Finding a crystal with a given elastic constant C12 among crystals with the cubic perovskite structure

This example searches among 15 crystals with the cubic perovskite structure. The goal is an elastic constant C12 of 90 GPa, within 4 GPa. Each run calculates one candidate with PBEsol in Quantum ESPRESSO 7.5.

Start with what is known. Earlier calculations give the following volumes per atom for the candidates.

```json
[
  {"candidate": "KPdF3", "volume per atom (Å³)": 15.134},
  {"candidate": "BaNaF3", "volume per atom (Å³)": 14.892},
  {"candidate": "SnPbO3", "volume per atom (Å³)": 13.508},
  {"candidate": "ScInO3", "volume per atom (Å³)": 12.817},
  {"candidate": "NaNbO3", "volume per atom (Å³)": 12.243},
  {"candidate": "PbZrO3", "volume per atom (Å³)": 14.184},
  {"candidate": "SrMoO3", "volume per atom (Å³)": 12.321},
  {"candidate": "NaCdCl3", "volume per atom (Å³)": 27.070},
  {"candidate": "LiCdCl3", "volume per atom (Å³)": 26.820},
  {"candidate": "CsBaH3", "volume per atom (Å³)": 26.897},
  {"candidate": "CsCaH3", "volume per atom (Å³)": 18.684},
  {"candidate": "KMgH3", "volume per atom (Å³)": 12.506},
  {"candidate": "ZrSnO3", "volume per atom (Å³)": 14.065},
  {"candidate": "CsPbCl3", "volume per atom (Å³)": 35.324},
  {"candidate": "CsSrH3", "volume per atom (Å³)": 22.084}
]
```

What do earlier results tell us? For crystals with the cubic perovskite structure, the elastic constant C12 is mostly lower when the volume per atom is larger. We pick candidates with this in mind. We start with SrMoO3. The result is 119 GPa. We are too high. A crystal with a larger volume per atom should help. CsCaH3 has 18.684 Å³ and gives 11 GPa. The last two results define a straight line. On it, the target falls at a volume per atom of about 14.030 Å³. ZrSnO3 comes closest, with 14.065 Å³, and gives 92 GPa. This matches the target of 90 GPa, so this crystal is the answer.